# Finding the biaxial strain in the (0001) plane that gives Hf3Ti2Ga3 (P6_3/mcm) a chosen in-plane stress

We look for the biaxial strain in the (0001) plane that brings the in-plane stress of Hf3Ti2Ga3 (P6_3/mcm) to 4.59 GPa within 0.50 GPa, using PET-OMat-S in UPET 0.3.1. The set of possible settings consists of -1.6, -0.8, +0.8 and +1.6 % and nothing in between.

We start at -1.6 % and obtain -5.19 GPa. The current result is too low. We use the fact that more stretching needs more tensile stress and choose +0.8 % as the next setting. This run gives 2.27 GPa. A straight line through the last two runs reaches the target at about +1.55 %. The nearest available setting, +1.6 %, gives 4.32 GPa. This matches the target 4.59 GPa within the tolerance, so no further run is needed. The search uses three runs.